A search among crystals that contain molybdenum for a crystal with a given formation energy

We look for a crystal among 8 crystals that contain molybdenum whose formation energy is −0.7624 eV/atom, to within 0.0400 eV/atom. Each candidate is calculated separately with PBEsol, using VASP.

Previous calculations provide the mean nearest-neighbour distance of all candidates, and we summarise them in the table that follows.

| candidate | structure | mean nearest-neighbour distance (Å) |
|---|---|---|
| MoP | zinc blende | 2.32 |
| NbMo3N4 | C2/m | 2.16 |
| Co3Mo | P6_3/mmc | 2.46 |
| CrW2Mo5N8 | Pm | 2.12 |
| MoSnPbC | Pmm2 | 2.29 |
| Hf3W2MoC3N3 | P31m | 2.20 |
| TaMoO4 | Cmmm | 2.00 |
| NbVMo2 | P2/m | 2.67 |

Previous results for crystals that contain molybdenum suggest a rule we can use here: a larger mean nearest-neighbour distance mostly comes with a higher formation energy. We pick candidates accordingly.

We begin with Co3Mo. Result: −0.1078 eV/atom. The value exceeds the target. A candidate with a smaller mean nearest-neighbour distance is MoSnPbC (2.29 Å), and its result is 0.7657 eV/atom. The result for MoSnPbC moved away from the target, against the rule of thumb. So the mean nearest-neighbour distance is not all that counts. We continue the search. Since we are above the target, we move to a smaller mean nearest-neighbour distance. TaMoO4, at 2.00 Å, gives −2.3209 eV/atom. A straight line through the two latest points gives a mean nearest-neighbour distance of about 2.15 Å. The nearest candidate left is NbMo3N4 (2.16 Å), which gives −0.7903 eV/atom. The search is complete: this is the crystal we were after, found after four runs.